# Finding the strain along [11-20] under uniaxial stress that gives Cd2Sb2Te5 (P-3m1) a desired volume per atom

At which strain along [11-20] under uniaxial stress does the volume per atom of Cd2Sb2Te5 (P-3m1) come to 29.092 Å³, within a tolerance of 0.009 Å³? To answer this, a series of LDA calculations was run in SIESTA. Calculations are available only at 0, +0.75, +1.5 and +2.25 %, so the answer can be given only in terms of these settings.

Starting at 0 %, the first run returns 29.030 Å³. The present value is too low. Given that stretching a crystal usually gives it more volume, the appropriate step is towards +1.5 %, and the run at that setting returned 29.157 Å³. From a straight line through the last two results, the target should be reached at about +0.73 %, and the run at the nearest available setting, +0.75 %, yields 29.091 Å³. No further calculation is required, as this result already lies within the tolerance.